### Ionisation energy across sheets that contain zirconium: search for a target value

I wanted to find which of 17 sheets that contain zirconium has an ionisation energy of 5.60 eV, within 0.09 eV, calculating the ionisation energy for one candidate at a time with PBE+D3(BJ) in VASP. For each candidate, the mean nearest-neighbour distance from earlier calculations is as follows.

```
candidate                           form  mean nearest-neighbour distance (Å)
Zr2Se3S                     single layer                               2.6216
Zr2Hf2Se3S5                 single layer                               2.5760
ZrSeS                       single layer                               2.6202
ZrHf3S8                     single layer                               2.5415
ZrTiN2Cl2                       2 layers                               2.2106
Zr3HfSe8                        2 layers                               2.5957
ZrHfSe3S                    single layer                               2.6063
ZrHf2Se3S3                  single layer                               2.5831
Zr2HfSe6                    single layer                               2.6760
ZrHfS4                          4 layers                               2.5400
ZrMo2O8                         3 layers                               1.7910
ZrHf3N4Cl4                      2 layers                               2.3180
ZrHf2TiS8                   single layer                               2.4954
ZrHfO4                      single layer                               2.1033
ZrS2         parallel, S over a deeper S                               2.5595
ZrSnS4                          2 layers                               2.5566
Zr3Se2S4                    single layer                               2.5800
```

Among sheets that contain zirconium, earlier results indicate that a larger mean nearest-neighbour distance usually comes with a lower ionisation energy. This tells me which candidate to try.

I began with Zr2HfSe6, whose ionisation energy I calculated as 5.50 eV.

Since the value falls short of the target, I took Zr2Se3S, whose mean nearest-neighbour distance is smaller at 2.6216 Å. The result was 5.60 eV.

This crystal is the one I was looking for.